Which of 11 crystals of space group P-6m2 has a density of 4.86 g/cm³, within 0.50 g/cm³, is determined by calculating the density for one candidate at a time with PBEsol in VASP 6.6.1.

Values of mean atomic mass, already known, are tabulated for the candidates below.

```
candidate   mean atomic mass (u)
Ti2S2O                     35.17
Cu3Pb                      99.46
GdYN2                      68.54
Zr2HfNbN4                  63.73
VCo2Ir2Ge                 104.31
Cr2Co2SiGe                 53.76
HfPt4Ge                   171.91
Al5GaN6                    24.06
MgNiAsCl                   48.34
Mn3Pt2Re3                 139.20
Li6AsN                     16.32
```

A trend is known from earlier results for crystals of space group P-6m2: a higher mean atomic mass mostly goes with a higher density. It is applied here to guide the choice.

The first candidate is Ti2S2O, with a calculated density of 3.87 g/cm³. With the result too low, MgNiAsCl is calculated next, as its mean atomic mass of 48.34 u is higher. The value obtained is 3.90 g/cm³. As the last value lies below the target, Cr2Co2SiGe, with a higher mean atomic mass of 53.76 u, follows. It yields 7.80 g/cm³. The search is closed without a match. A mean atomic mass between 48.34 u and 53.76 u is called for by the results and the search rule, but none of the untried candidates lies in that interval. The nearest value was found for MgNiAsCl (3.90 g/cm³).